Which pressure gives AlCuPt (I4mm) the wanted volume per atom

The volume per atom of AlCuPt (I4mm) should come to 13.455 Å³, within 0.040 Å³. The question is which pressure achieves this, and PET-OMat-S calculations in UPET settle it. The calculations could be run only at 0, 3, 6 and 9 GPa.

The first run, at 0 GPa, gives 13.822 Å³. The result is too high. Basic physics says that pressure lowers the volume per atom. This makes 6 GPa the sensible next setting. It returns 13.348 Å³. The target lies between the results at 0 GPa and 6 GPa. So the next run is at 3 GPa, between the two. It gives 13.573 Å³. The search stops here with no setting that fits. Neighbouring settings 3 GPa and 6 GPa give results on either side of 13.455 Å³. Neither is within the tolerance. Setting 6 GPa comes closest, with 13.348 Å³. Linear interpolation puts the target at around 4.6 GPa.

The table that follows sums up the runs, from first to last.

<table>
<tr><th>pressure (GPa)</th><th>volume per atom (Å³)</th></tr>
<tr><td>0</td><td>13.822</td></tr>
<tr><td>6</td><td>13.348</td></tr>
<tr><td>3</td><td>13.573</td></tr>
</table>